**Finding a crystal with a given band gap among crystals of space group R3m**

Task: find which of 9 crystals of space group R3m had a band gap of 3.023 eV, within 0.100 eV. The band gap was calculated with mBJ in VASP, one candidate at a time. Geometry: relaxed with HSE06 prior to the calculations recorded here.

Known beforehand, the mean atomic mass of each candidate is listed below.

```
candidate   mean atomic mass (u)
NbAg3Te3Se                109.79
GeTe                      100.11
BaSrTi2O6                  41.67
KNbO3                      36.00
Zn4CdSe3S2                 67.50
RbNbO3                     45.27
BaTiO3                     46.64
Ge3PbTe4                  116.94
GePb3Te4                  150.58
```

The next candidate was chosen using earlier results for crystals of space group R3m, in which a higher mean atomic mass mostly came with a smaller band gap.

Started with NbAg3Te3Se, which gave 1.219 eV.

Below target, so the search went to RbNbO3, whose mean atomic mass of 45.27 u is lower. Result: 3.600 eV.

A linear estimate gave a mean atomic mass of about 60.91 u for the target. Among the remaining crystals, Zn4CdSe3S2 (67.50 u) came nearest. It gave 2.704 eV.

Fitting a straight line to the last two results pointed to a mean atomic mass of about 59.59 u. Next was BaTiO3, with 46.64 u, the nearest available. Result: 3.457 eV.

The search ended without a match. The results so far and the rule guiding the search indicated that the wanted crystal should have a mean atomic mass between 46.64 u and 67.50 u, but none of the untried candidates fell in that range. The closest result was that of Zn4CdSe3S2, at 2.704 eV.